**Searching among crystals that contain gallium for a target minimum direct gap**

I searched 10 crystals that contain gallium for one with a minimum direct gap of 0.488 eV, allowing 0.100 eV either way. The minimum direct gap of each candidate came from a separate r2SCAN calculation in the unnamed code.

Previous calculations provide the formation energy of all candidates, as follows:

| candidate | formation energy (eV/atom) |
|---|---|
| ZnGaIn3CdO8 (R3m) | −1.7475 |
| ScGaO3 (Pmn2_1) | −2.7159 |
| GaIn2BP4 (Pm) | −0.1588 |
| AlGa5Sb6 (P3m1) | −0.2367 |
| V3Ga3N8 (P-6) | −0.6305 |
| Al4GaP5 (I-4) | −0.7023 |
| ScGaP2O8 (P-4) | −2.6483 |
| GaPSe2S2 (C2) | −0.4494 |
| GaIn2AsP2 (Cc) | −0.4071 |
| Sc3Ga2N5 (I4/mmm) | −1.3160 |

Among crystals that contain gallium, a higher formation energy has mostly gone with a smaller minimum direct gap in earlier results. I used that to guide the choice.

I started with V3Ga3N8, which gives 0.766 eV. This is more than the target, which points toward a higher formation energy. GaPSe2S2, with −0.4494 eV/atom, gives 2.350 eV. The result for GaPSe2S2 moved away from the target, against the rule of thumb, so the formation energy is not all that counts. The search goes on. Since the value is too high, we look for a higher formation energy. GaIn2BP4, at −0.1588 eV/atom, gives 0.496 eV. That is close enough to 0.488 eV, so the search stops with this crystal.